**A search among crystals with the rock-salt structure for a chosen volume per atom**

To find a crystal among 12 crystals with the rock-salt structure with a volume per atom of 8.4 Å³, within 0.5 Å³, the candidates were calculated one by one with PBE, using the unnamed plane-wave code. The search made use of the mean atomic mass, known for every candidate, as listed in the following table.

<table>
<tr><th>candidate</th><th>mean atomic mass (u)</th></tr>
<tr><td>IrP</td><td>111.6</td></tr>
<tr><td>MnSb</td><td>88.3</td></tr>
<tr><td>CoSi</td><td>43.5</td></tr>
<tr><td>HfF</td><td>98.7</td></tr>
<tr><td>CeSb</td><td>130.9</td></tr>
<tr><td>NbSi</td><td>60.5</td></tr>
<tr><td>TaF</td><td>100.0</td></tr>
<tr><td>GaP</td><td>50.3</td></tr>
<tr><td>GaAs</td><td>72.3</td></tr>
<tr><td>AlN</td><td>20.5</td></tr>
<tr><td>YN</td><td>51.5</td></tr>
<tr><td>GaN</td><td>41.9</td></tr>
</table>

Previous results for crystals with the rock-salt structure indicated that the mean atomic mass and the volume per atom mostly rose together, with a higher mean atomic mass usually meaning a larger volume per atom. This informed the selection.

1. The first candidate was YN, whose volume per atom came out as 14.8 Å³.
2. To bring the value down, the search moved to a lower mean atomic mass: AlN, with 20.5 u, gave 8.4 Å³.

With this result the crystal being looked for had been found, after two runs.